## Finding the strain along [010] under uniaxial stress that gives BaSnS2 (P2_1/c) a specified electronic permittivity

This problem asks for the strain along [010] under uniaxial stress that brings the electronic permittivity of BaSnS2 (P2_1/c) to 6.188, within 0.007. Each run is an r2SCAN calculation in the unnamed plane-wave code. Only the settings -1, 0, +1 and +2 % are available for the runs.

The initial calculation at 0 % yields 6.279.

The value is too high, but the direction in which to move is not yet known. A second run is therefore made at +1 %, giving 6.237.

The straight line through the two most recent results meets the target at roughly +2.2 %. At +2 %, the nearest setting available, the result is 6.191.

The result agrees with the target of 6.188 within the tolerance, so the search is complete after three runs.